## Looking among crystals that contain germanium for a given volume per atom

The question is which of 13 crystals that contain germanium has a volume per atom of 11.5 Å³, within 0.6 Å³. We calculate the volume per atom one candidate at a time, with PBEsol in VASP. The table below lists the known mean atomic mass of each candidate.

\begin{tabular}{lr}
\hline
candidate & mean atomic mass (u) \\
\hline
Ni4SiGe (Pmc2\_1) & 56 \\
Ti2TaGe6 (C222) & 79 \\
GeTe (R3m) & 100 \\
GeC (R3m) & 42 \\
ZnAgAuGeTe4 (I-4) & 119 \\
Ti2SiGe (Cmmm) & 49 \\
Tl6SiGeF14 (Cmmm) & 72 \\
ScZn2Ge2 (I4/mmm) & 64 \\
TaWSi3Ge (Amm2) & 87 \\
MnAg2GeSe4 (I-42m) & 82 \\
ZrCo6Si3Ge3 (P-6m2) & 57 \\
Ni5PtSi4Ge2 (Pm) & 62 \\
Si4GeSn3 (Pm) & 68 \\
\hline
\end{tabular}

Among crystals that contain germanium, a higher mean atomic mass has mostly gone with a larger volume per atom in earlier results. We use this to decide which candidate to try. We start with ZnAgAuGeTe4, which gives 29.5 Å³. That is too high, so we turn to a crystal with a lower mean atomic mass: ZrCo6Si3Ge3, whose mean atomic mass is 57 u. It gives 12.3 Å³. Treating the last two results as lying on a straight line, we expect the target near a mean atomic mass of 54 u. We take Ni4SiGe, whose mean atomic mass of 56 u is closest, and get 11.0 Å³. This crystal satisfies the requirement, and we can stop after three runs.